### A screen of crystals that contain zinc by band gap

Which of 10 crystals that contain zinc had a band gap of 1.733 eV, within 0.100 eV? The band gap was calculated for one candidate at a time with HSE06 in the unnamed code. All crystal structures had been relaxed beforehand using PBEsol.

The known mean atomic mass of the candidates is shown in the following table.

| candidate | structure | mean atomic mass (u) |
|---|---|---|
| Zn2Cd2TeS3 | P3m1 | 72 |
| ZnO | rock salt | 41 |
| Mg2ZnO3 | P-3m1 | 27 |
| ZnCdTe2 | P-4m2 | 108 |
| MgZnCdSnO4 | Pmmm | 48 |
| MgZn7O8 | Amm2 | 38 |
| Zn2CdO3 | Imm2 | 49 |
| MgZnO2 | Cmmm | 30 |
| Zn2CdHgS4 | P3m1 | 72 |
| Sc2Zn2GaInO8 | Cm | 38 |

The choice of candidates drew on a pattern seen earlier in crystals that contain zinc: where the mean atomic mass was higher, the band gap was mostly smaller.

First came Sc2Zn2GaInO8, and its band gap turned out to be 3.464 eV. Too high, and the search moved to a higher mean atomic mass, choosing Zn2Cd2TeS3 (72 u), which gave 0.422 eV. A linear estimate from the last two results pointed to a mean atomic mass of roughly 57 u. The closest candidate left was Zn2CdO3 (49 u), which gave 1.714 eV. This crystal met the target, and the search ended there.